### Shear modulus across crystals that contain tin and the search for a target value

Among 11 crystals that contain tin, I looked for one with a shear modulus of 89 GPa to within 3 GPa. The calculations were done with PET-MAD-S 1.6+D3(BJ) in UPET, one candidate at a time. Earlier calculations give the volume per atom for every candidate, as follows:

| candidate | volume per atom (Å³) |
|---|---|
| Sn4Te3SeS4 (P3m1) | 26.9 |
| Hf2TiSnS8 (Cm) | 21.8 |
| PtSnS4 (P2/m) | 20.7 |
| Si6SnC7 (R3m) | 11.0 |
| GeSnBi4Se8 (Cm) | 27.8 |
| Sn2Se3S (P3m1) | 25.2 |
| GeSnSeS3 (P3m1) | 22.1 |
| Ge2SnSe3S3 (P31m) | 22.3 |
| TiSnS4 (P3m1) | 21.3 |
| Si4GeSnN8 (Pm) | 11.5 |
| HfSnSe3S (P3m1) | 25.0 |

The choice was guided by earlier results for crystals that contain tin, where those with a larger volume per atom mostly had a lower shear modulus.

The first calculation, for HfSnSe3S, gave 21 GPa. That is too low, so the next candidate has a smaller volume per atom: PtSnS4, with 20.7 Å³. It gave 29 GPa. Too low, so the search moved to a smaller volume per atom. The next candidate, Si4GeSnN8 with 11.5 Å³, gave 91 GPa. That matches the target of 89 GPa within the tolerance, so this is the crystal I was looking for. It took three runs to find it.